Finding a crystal with a given shear modulus among crystals of space group P4/nmm that contain phosphorus

Among 9 crystals of space group P4/nmm that contain phosphorus, one with a shear modulus of 120.6 GPa, within 4.0 GPa, was to be found. Candidates were calculated one at a time with PET-OMat-S in UPET. Listed below is the formation energy of each candidate, taken from earlier calculations.

<table>
<tr><th>candidate</th><th>formation energy (eV/atom)</th></tr>
<tr><td>TaMnP</td><td>−0.7292</td></tr>
<tr><td>LiZrSiP</td><td>−0.8656</td></tr>
<tr><td>MnFeP</td><td>−0.4963</td></tr>
<tr><td>HfMnP</td><td>−1.0360</td></tr>
<tr><td>LiBeP</td><td>−0.6048</td></tr>
<tr><td>MnCrP</td><td>−0.4611</td></tr>
<tr><td>KMgP</td><td>−0.6612</td></tr>
<tr><td>NbSiP</td><td>−0.6790</td></tr>
<tr><td>NaSrP</td><td>−0.6420</td></tr>
</table>

For crystals of space group P4/nmm that contain phosphorus, a higher formation energy has been found in earlier results to go mostly with a lower shear modulus. The choice was guided by this. A value of 20.4 GPa was obtained for KMgP, the first candidate. Too low, so the search moved to a lower formation energy, choosing HfMnP at −1.0360 eV/atom. It gave 118.4 GPa. With this value the target of 120.6 GPa is reached within the tolerance, and this crystal was taken as the answer after two runs.